## Pressure and the lattice parameter c of BaTiSO2 (P4/mmm)

This search looked for the pressure that brought the lattice parameter c of BaTiSO2 (P4/mmm) to 4.75 Å, within 0.01 Å, using PBEsol+U calculations in SIESTA. Only 0, 2.5, 5 and 7.5 GPa were available as settings for the runs.

At 0 GPa, the first result was 4.79 Å. At this point the result was too high. It is known that pressure usually shortens the lattice parameters, so the search moved to 5 GPa. This gave 4.71 Å. The straight line through the two latest points met the target at about 2.5 GPa. At 2.5 GPa, the nearest available setting, the result was 4.75 Å. Since this lay within the tolerance, the search was complete.

Every run mentioned above appears in the table below, in the order it was made.

```
pressure (GPa)	c (Å)
0	4.79
5	4.71
2.5	4.75
```